Searching crystals of space group Amm2 that contain nitrogen for a set density

The task was to find, among 8 crystals of space group Amm2 that contain nitrogen, one whose density was 6.2 g/cm³ within 0.4 g/cm³. Candidates were calculated one at a time with PBEsol in CP2K 2026.2.

The table gives the mean atomic mass of each candidate, known in advance.

```json
[
  {"candidate": "Al2B2AsN3", "mean atomic mass (u)": 24.07},
  {"candidate": "Al2B2PN3", "mean atomic mass (u)": 18.57},
  {"candidate": "WPN3", "mean atomic mass (u)": 51.37},
  {"candidate": "Nb4Cr4CN3", "mean atomic mass (u)": 52.80},
  {"candidate": "TaVWN3", "mean atomic mass (u)": 76.29},
  {"candidate": "Ta3CN2", "mean atomic mass (u)": 97.15},
  {"candidate": "Al2GaInAs3N", "mean atomic mass (u)": 59.66},
  {"candidate": "Al2B2SbN3", "mean atomic mass (u)": 29.92}
]
```

We relied on a trend seen earlier for crystals of space group Amm2 that contain nitrogen, where those with a higher mean atomic mass mostly also had a higher density.

First, Al2B2PN3 was calculated and gave 3.1 g/cm³. The result was below the target, so Al2B2SbN3 came next, at a higher mean atomic mass of 29.92 u. It gave 3.4 g/cm³. Too low: the next choice was WPN3, whose mean atomic mass was higher at 51.37 u. The result was 6.4 g/cm³. It met the target of 6.2 g/cm³, so no further crystals were examined.